The target is a density of 11.941 g/cm³, within 0.200 g/cm³, among 10 crystals of space group P4mm that contain ruthenium. Calculations with PBE in VASP were done for one candidate at a time.

The following table lists the known mean atomic mass of each candidate.

| candidate | mean atomic mass (u) |
|---|---|
| AlCuIrRu | 96.0 |
| Al7Cu3Ir2Ru2 | 69.0 |
| SrTiRu2Si2 | 65.6 |
| PtRuSiGe | 99.2 |
| NaRu2BiO6 | 53.0 |
| NiRuSiGe | 65.1 |
| Al3CoNiRu | 49.9 |
| TiAlNiRu | 58.7 |
| CoPdRu2Si8 | 49.3 |
| CoNiRu2Si8 | 45.4 |

Among crystals of space group P4mm that contain ruthenium, previous results show that the density is mostly higher where the mean atomic mass is higher, so the choice was guided by the mean atomic mass.

1. The calculation for Al7Cu3Ir2Ru2, the first candidate, gives 8.482 g/cm³.
2. Since the result is too low, I moved to AlCuIrRu, whose mean atomic mass is higher at 96.0 u, and this gives 11.854 g/cm³.

As this falls within the tolerance, this crystal is the one sought, and no further crystals were examined.